Calculations with PBEsol in GPAW 26.7.0 are made, one candidate after another, to find which of 9 crystals that contain cerium reaches a maximum zone-centre phonon frequency without LO shift of 441 cm⁻¹ within 10 cm⁻¹.

Earlier calculations provide the mean nearest-neighbour distance for every candidate. These values are given in the following table.

| candidate | mean nearest-neighbour distance (Å) |
|---|---|
| CeRu2Si2 (I4/mmm) | 2.534 |
| CePt (CsCl type) | 3.041 |
| CeCo2Si2 (I4/mmm) | 2.423 |
| CeMg (CsCl type) | 3.254 |
| CeB6 (Pm-3m) | 1.821 |
| CeIr3B (Pm-3m) | 2.284 |
| CeN (rock salt) | 2.496 |
| CeO (rock salt) | 2.460 |
| CeO2 (fluorite) | 2.340 |

For crystals that contain cerium, previous results indicate that the maximum zone-centre phonon frequency without LO shift is mostly lower where the mean nearest-neighbour distance is larger. The choice of the next candidate is based on this trend. The first calculation concerns CeMg, and the result is 227 cm⁻¹. As the result falls short of the target, the next candidate should have a smaller mean nearest-neighbour distance. CeRu2Si2, with 2.534 Å, gives 397 cm⁻¹. A straight line through the preceding two results points to a mean nearest-neighbour distance of about 2.348 Å. The candidate nearest this value is CeO2 (2.340 Å), for which 436 cm⁻¹ is obtained. Since this result is within the tolerance, the crystal in question is the one looked for.